Finding the pressure at which Nb (bcc) reaches a target mean nearest-neighbour distance

For Nb (bcc), the pressure is varied until the mean nearest-neighbour distance comes to 2.7973 Å, within 0.0040 Å. The calculations use PBE in CP2K 2026.2. The available settings are 0, 5, 10 and 15 GPa, and runs at any other setting are not possible.

The search begins at 0 GPa, which gives 2.8654 Å.

Pressure usually brings the atoms closer together. With the value too high, 5 GPa is the next setting, and it yields 2.8394 Å.

A straight line through the last two runs reaches the target at about 13.1 GPa. The nearest available setting is 15 GPa, which gives 2.7945 Å.

This matches the target within tolerance. Three runs in total.